**Finding a target band gap among crystals that contain selenium**

12 crystals that contain selenium. Looking for a band gap of 0.256 eV (within 0.030 eV). One calculation per candidate, WC in Elk. Structures were relaxed beforehand with a different method, PBE.

Candidates and their mean atomic mass, known in advance:

```
candidate   structure  mean atomic mass (u)
ZnCdSeS          P3m1                    72
Hg2TeSe           R3m                   152
ZnCd2Te2Se       P3m1                   104
MgZn2CdSe4      P-42m                    73
HgSnSe2          R-3m                   119
Cd2SeS           P3m1                    84
Cd4SeS3         P-43m                    78
CaTiSeO2       P4/mmm                    40
CaHgGeSe3         P-6                    92
MgZnSe2          R-3m                    62
BaAg2Se2       I4/mmm                   102
Zn3CdSe4        P-43m                    78
```

Among crystals that contain selenium, earlier results link a higher mean atomic mass to a smaller band gap in most cases. The choice follows this.

Started with Cd4SeS3. Got 0.702 eV. Too high. Next comes HgSnSe2, whose mean atomic mass is higher at 119 u. Its result is 0.000 eV. From the last two results, a straight line points to a mean atomic mass of about 104 u. Ran ZnCd2Te2Se (104 u): 0.263 eV. The crystal we looked for is found. The search ends.